Looking for the pressure that gives Al2GaBN4 (P-6m2) the wanted minimum direct gap

Goal for Al2GaBN4 (P-6m2): find the pressure at which its minimum direct gap reaches 2.19 eV, within 0.01 eV. We calculate this with PBEsol+D3(BJ) in GPAW. Before these calculations, all structures had been relaxed with PBE+D3(BJ). The available settings are limited to 0, 1, 2, 3 and 4 GPa, and the answer must be sought among these.

We started at 0 GPa and got 1.99 eV. Since the first run already used an extreme setting and its value was too low, the search can only move one way. 2 GPa is next and gives 2.14 eV. A straight line through the last two runs hits the target at about 2.7 GPa. The nearest available setting is 3 GPa, which gives 2.19 eV. That matches 2.19 eV within the tolerance. Search finished.